## Finding the biaxial strain in the (001) plane that gives SiO2 (C222_1) a chosen band gap

For SiO2 (C222_1) I look for the biaxial strain in the (001) plane at which the band gap comes to 7.57 eV, within 0.01 eV, using HSE06@PBE calculations in GPAW. These values rest on structures that had already been relaxed, using r2SCAN rather than the present method. My calculations are limited to the following settings: -2, -1, 0, +1 and +2 %.

To start, I take −1 % and get 7.55 eV. The value is too low. With only one run I cannot yet tell in which direction to move, so I make a second run at +1 %, which gives 7.47 eV. That moved away from the target. The next run is therefore at −2 %, on the other side, and gives 7.58 eV. This is close enough to the target of 7.57 eV, and the search ends after three runs. Interpolated between the runs, the setting for exactly 7.57 eV comes to about −1.67 %.